## Selection by effective electron mass among crystals of four elements

Of 13 crystals of four elements, the one whose effective electron mass equals 0.51 mₑ to within 0.04 mₑ is to be identified. Calculations are done singly, with r2SCAN using VASP. The band gap of each candidate is known from earlier calculations and is listed below.

```
candidate    structure  band gap (eV)
ScAlB2N4          P3m1          2.273
Zn5PbSe3S3          Cm          1.393
SiGe4SnC6           Cm          1.543
AlIn2SbAs2       I-4m2          0.451
MgZn2Te2Se          Cm          1.467
Mg3Cd3Te5Se       P3m1          1.201
Al2Cd3SnO8          Cm          1.393
TiSiGe2O8         Cmmm          2.205
HfSnPb2O6       P4/mmm          2.968
CsAg2BrCl2        Cmcm          2.646
CdGe2SnO7           C2          2.564
InCdS2Br          C2/m          1.826
Mg3ZnSeS3         Pmm2          3.283
```

Earlier results for crystals of four elements show that those with a larger band gap mostly have a larger effective electron mass. This trend guides the choice of candidates here.

1. First, ScAlB2N4 was calculated, giving 1.25 mₑ.
2. Too high. Following the rule of thumb, Mg3Cd3Te5Se was chosen next for its smaller band gap of 1.201 eV, and it gave 0.17 mₑ.
3. The straight line through the two latest results met the target at a band gap of about 1.538 eV, and SiGe4SnC6, at 1.543 eV, was the nearest candidate left. It gave 0.32 mₑ.
4. A linear estimate from the last two results placed the target at a band gap of about 1.976 eV. The nearest candidate left was InCdS2Br (1.826 eV), which gave 0.48 mₑ.

The result matches the target of 0.51 mₑ, so this is the crystal that was looked for. The search took four runs.